### Density of ZnCdSn2O6 (R3) as a function of strain along [0001] under uniaxial stress

At which strain along [0001] under uniaxial stress does the density of ZnCdSn2O6 (R3) come to 6.96 g/cm³, within 0.01 g/cm³? Runs with PBEsol in GPAW 26.7.0 were made to find out. The set of settings was fixed in advance at 0, +0.75, +1.5 and +2.25 %, so runs could be made at these values only.

The run at 0 % came first and gave 7.02 g/cm³.

The value so far was too high. Since stretching a crystal usually lowers its density, the next run used +1.5 %, which gave 6.96 g/cm³. With this the target was reached within the tolerance. The search took two runs in total.